**Search over share of Ni replaced by Co for a wanted maximum atomic spin moment of LaZnNi4 (P-6m2)**

At which share of Ni replaced by Co does the maximum atomic spin moment of LaZnNi4 (P-6m2) reach 1.16 μB within 0.02 μB? Determined by calculations with optB88-vdW in VASP 6.6.1. Crystal structures relaxed with PBEsol before these calculations. Calculations can be run at 12.5, 50, 75 and 100 % and at no other settings.

Run 1 at 50 %: 1.02 μB. Too low. One run does not show which way to go, so a second run at 12.5 %: 0.85 μB. The last two runs, joined by a straight line, put the target near 81 %. At 75 %, the closest setting available: 1.16 μB. That matches 1.16 μB within tolerance, and the search stops here, after three runs.